### Screening crystals of space group P4/nmm for a target bulk modulus

Sought is the one among 11 crystals of space group P4/nmm whose bulk modulus equals 63 GPa within 5 GPa. Each candidate is calculated in turn with PBEsol using GPAW 26.7.0. Known values of volume per atom, from earlier calculations, are collected in the table below for all candidates.

```
candidate,volume per atom (Å³)
SrCdSbF,22.886
CaClF,16.692
ZrSiS,16.555
CsCdSb,35.118
KNaTe,34.056
CaMgSi,22.849
Li6SbAs,15.787
NaCuS,16.386
CoAg,13.652
KMgSb,31.025
VRuN,10.322
```

Guiding the choice is a trend seen in earlier results for crystals of space group P4/nmm: a larger volume per atom mostly goes with a lower bulk modulus. The first candidate is VRuN, with a bulk modulus of 319 GPa. With the value above the target, CsCdSb is tried next for its larger volume per atom of 35.118 Å³. The result is 19 GPa. According to a straight line through the last two results, the target corresponds to a volume per atom near 31.481 Å³. KMgSb, whose volume per atom of 31.025 Å³ is closest among those left, yields 25 GPa. The next candidate, SrCdSbF, has a smaller volume per atom (22.886 Å³), as the last result was too low. It gives 48 GPa. Linear estimate from the last two results: a volume per atom of about 17.578 Å³. Nearest among those left is CaClF with 16.692 Å³. Its result is 60 GPa. With this crystal found, the search is complete after five runs.